Which of 10 crystals that contain aluminium has a band gap of 0.9 eV, within 0.2 eV, is determined by calculating the band gap of one candidate at a time with RPBE in SIESTA. The calculations used structures previously relaxed with PBEsol. The mean atomic mass of each candidate is already known and is listed below.

```
candidate      structure  mean atomic mass (u)
Y2AlRe2Sb           Amm2                 116.5
AlGaO3               R32                  28.9
Al5InAs2N4            Cm                  38.0
AlInCu3O6            R3m                  38.9
AlInO3               R3c                  38.0
Al3Cu4              R-3m                  47.9
AlGa2BP4              Pm                  37.6
AlGa2InS6             R3                  47.4
YAlO3               R-3c                  32.8
Mg6ScAl2GaO12         Pm                  23.0
```

Earlier results for crystals that contain aluminium show that those with a higher mean atomic mass mostly have a smaller band gap. This guides the choice of candidates.

The first candidate is YAlO3, with a calculated band gap of 5.2 eV. This is above the target, so a crystal with a higher mean atomic mass is taken next: Y2AlRe2Sb, with a mean atomic mass of 116.5 u. It gives 0.0 eV. Since the value falls short of the target, the search moves to a lower mean atomic mass and takes Al3Cu4 (47.9 u). Its result is 0.0 eV. With the value too low, the next choice is AlGa2BP4, whose mean atomic mass of 37.6 u is lower. The calculation gives 0.8 eV. This meets the target within the tolerance, and the crystal sought is thus identified.